Which of 11 crystals that contain lead has a band gap of 0.909 eV, within 0.200 eV? The candidates were calculated one at a time with GLLB-SC in GPAW to answer this. The calculations start from structures that had already been relaxed with PBEsol. Each candidate's mean atomic mass, available before the search, appears in the table below.

| candidate | structure | mean atomic mass (u) |
|---|---|---|
| PbF2 | P4_12_12 | 81.73 |
| SnPb4Te5 | C2/m | 158.55 |
| TaPb2BiO6 | C2/m | 90.03 |
| Li8PbO6 | R-3 | 23.91 |
| HgPb5Te5S | Cm | 158.89 |
| Sr2TiPbO6 | P4mm | 52.63 |
| GePbSeS | Pmc2_1 | 97.72 |
| ZrTiPb2O6 | Amm2 | 64.95 |
| CdSn2PbS4 | C2/m | 85.66 |
| TaPb2BiO6 | Amm2 | 90.03 |
| Nb2PbO6 | R3 | 54.33 |

Since earlier results for crystals that contain lead mostly pair a higher mean atomic mass with a smaller band gap, candidates were chosen with this in mind. Starting with Li8PbO6, the calculation yields 4.696 eV. To bring the value down, the search moves to a higher mean atomic mass and takes GePbSeS (97.72 u), which gives 1.526 eV. Being too high, the result leads to SnPb4Te5, a candidate with a higher mean atomic mass of 158.55 u. Its calculation gives 0.977 eV. This is the crystal that was sought, and the search ends here.